**Which value of the uniaxial strain along x gives Cd (hcp) the wanted shortest interatomic distance**

At which uniaxial strain along x does the shortest interatomic distance of Cd (hcp) come to 3.049 Å, within 0.001 Å? We answered this with PBE calculations in the unnamed plane-wave code. Only -3, -2.5, -2, -1.5, 0, +0.5, +1.5, +2, +2.5 and +3 % are available as settings for the runs.

Starting at 0 %, we obtain 3.029 Å.

The current result is too low. Because stretching a crystal usually moves its atoms apart, the search moved to +0.5 %, which gave 3.033 Å.

A straight line through the last two runs points to about +2.50 %. The run at +2.5 %, the nearest setting, gives 3.049 Å.

The search stops here, since the result matches 3.049 Å within the tolerance.